At which biaxial strain in the (001) plane does the density of Ni4Si3Ge (Pm) reach 6.38 g/cm³, within 0.01 g/cm³? We answered this with calculations using PBE in VASP 6.6.1. Calculations are available only at 0, +1, +2 and +3 %, so the answer is limited to these settings.

At +3 %, the starting point, the result is 6.26 g/cm³. Given that stretching a crystal usually lowers its density, a value that is too low points toward +1 %, and the run there gave 6.38 g/cm³. This is within the tolerance, which ends the search after two runs.